Runs with PBE in VASP are used to find the strain along [110] under uniaxial stress that brings the minimum direct gap of SrSn2PbO6 (I-42m) to 1.762 eV, within 0.004 eV. Calculations are available only at -1.5, -1, -0.5 and 0 %.

At −0.5 %, the first run gives 1.734 eV. The result lies below the target, and one run cannot tell which way to move. Trying −1.5 % gives 1.791 eV. A linear estimate from the last two runs puts the target near −0.99 %. The closest available setting is −1 %, which gives 1.762 eV. That is close enough to 1.762 eV. The search needed three runs in all.